### Si (diamond): control of the transverse speed of sound by variation of the share of Si replaced by Ge

Calculations with PET-OMat-S, performed in UPET, are used to find the share of Si replaced by Ge that brings the transverse speed of sound of Si (diamond) to 2.89 km/s within 0.10 km/s. The settings accessible to the calculations are restricted to 0, 25, 50, 75 and 100 %.

A first run at 25 % gives 4.32 km/s. The result exceeds the target. The direction of change cannot be inferred from one run alone, so a second run is made at 75 %. It gives 3.29 km/s. The straight line through the two latest values crosses the target at roughly 94 %. Accordingly, 100 % is chosen as the nearest available setting, and 2.89 km/s is obtained. This result meets the target within the tolerance. The search was accordingly concluded, three runs having been made in all.